The task is to find the biaxial strain in the (111) plane at which the mean nearest-neighbour distance of CaTi4Cu3O12 (Im-3) reaches 1.9887 Å, within 0.0007 Å. This is determined by calculations with PBEsol in VASP. Settings other than -1.5, -0.75, 0, +0.75 and +1.5 % cannot be run.

Run 1 at 0 % gives 1.9829 Å. The last value is too low. Because stretching a crystal usually moves its atoms apart, the search moves to +0.75 %. The result there is 1.9868 Å. The result moved toward the target without reaching it, so the setting is taken further to +1.5 %, giving 1.9885 Å. The deviation from the target is within the tolerance, which ends the search.